We look for the strain along [111] under uniaxial stress that brings the volume per atom of ZnO (zinc blende) to 11.792 Å³, allowing a tolerance of 0.009 Å³. The calculations use Tersoff in LAMMPS 22 Jul 2025. Calculations are available only at -4.5, -3, -1.5 and 0 %, so the answer has to be one of these settings.

The first run, at −1.5 %, gives 11.731 Å³.
0 % is the next choice: the value is too low, and stretching a crystal usually gives it more volume. It yields 11.792 Å³.
That is close enough to 11.792 Å³, and the search stops after two runs.